At what biaxial strain in the (001) plane does the mean nearest-neighbour distance of SrTiO3 (I4/mcm) reach 2.0542 Å, within 0.0020 Å? We answer this with PBEsol calculations in Quantum ESPRESSO. Calculations can only be run at the following settings: -3, -2, -1 and 0 %.

A first calculation at 0 % yields 2.0849 Å.

The value so far is too high. Since stretching a crystal usually moves its atoms apart, the next run uses -1 %, which gives 2.0729 Å.

A straight line through the last two runs reaches the target at about -2.6 %. The nearest available setting is -3 %, which gives 2.0531 Å.

That meets the tolerance, and the search finishes after three runs.